Setting the band gap of TlBr (rock salt) by strain along [001] under uniaxial stress

The aim is to find the strain along [001] under uniaxial stress at which TlBr (rock salt) has a band gap of 3.086 eV within 0.006 eV, using G0W0@LDA calculations in ABINIT 10.8.3. The geometries come from a prior relaxation with PBEsol. Runs are available only at -1.2, 0, +1.2 and +2.4 %.

The search starts at 0 %, where the value is 3.134 eV.

Above target. A second point at +1.2 % is needed to see the direction and gives 3.173 eV.

A straight line through the last two runs reaches the target at about −1.5 %. The nearest available setting, −1.2 %, gives 3.088 eV.

The search is complete after three runs, since this value is within the tolerance.